We searched for the share of F replaced by Cl at which CaF2 (Pnma) had a volume per atom of 18.4 Å³, allowing a deviation of 0.5 Å³. All runs used WC in SIESTA. We restricted ourselves to 0, 12.5, 62.5, 75 and 100 %, because no calculations could be carried out at any other setting.

We began with a run at 0 %, which gave 12.1 Å³. We had started at one end of the range, and the result there was already too low. Because no setting lay further out on that side, the search could only continue in the other direction. The next run used 12.5 % and returned 15.0 Å³. That step was in the right direction but too short, so we continued to 62.5 %. It gave 18.7 Å³. That was close enough, and the search ended here.